Adjustment of strain along [100] under uniaxial stress toward a set density for LaYCu2Sb4 (P4mm)

The aim was to find the strain along [100] under uniaxial stress at which the density of LaYCu2Sb4 (P4mm) reached 7.17 g/cm³, within 0.01 g/cm³. Calculations with MACE-MPA-0 in MACE 0.3.16 were used. Runs were possible only at -2.4, -1.2, 0, +1.2 and +2.4 %.

Run 1 was made at +1.2 % and gave 7.20 g/cm³.

The last value came out too high. As stretching a crystal usually lowers its density, the appropriate side was clear, and +2.4 % produced 7.17 g/cm³.

The tolerance was met at this point, and the search for 7.17 g/cm³ was complete.